# Looking through crystals that contain chlorine for a target band gap

This search goes through 11 crystals that contain chlorine, calculating one band gap at a time with optB88-vdW in VASP, until one comes within 0.100 eV of 5.180 eV. Note the two steps: the structures were relaxed with PBEsol, and the properties were calculated afterwards with a different method. We already have the mean atomic mass for all candidates, as listed below.

```
candidate            mean atomic mass (u)
Cs2CuBiCl6 (Fm-3m)                   75.1
Cs2TeCl6 (Fm-3m)                     67.3
Cs2PbI3Cl3 (R3m)                    106.7
Cs2PdCl4 (P4/mmm)                    73.4
Ag5Cl4F (I4/mmm)                     70.0
CaSnPbCl6 (P312)                     64.3
Cs2HfI3Cl3 (R3m)                    103.5
K2PdCl4 (P4/mmm)                     46.6
Cs2SnI3Cl3 (R3m)                     96.8
Cs2AgBiCl6 (I4/mmm)                  79.5
Rb2K3Cl5 (C2/m)                      46.5
```

Earlier results for crystals that contain chlorine show that those with a higher mean atomic mass mostly have a smaller band gap. We use this to guide the choice of the next candidate. For K2PdCl4, the first candidate, the calculated band gap is 1.449 eV. Since the result is below the target, we look for a lower mean atomic mass. Rb2K3Cl5, at 46.5 u, gives 5.122 eV. This crystal is the one we were looking for, so the search ends after two runs.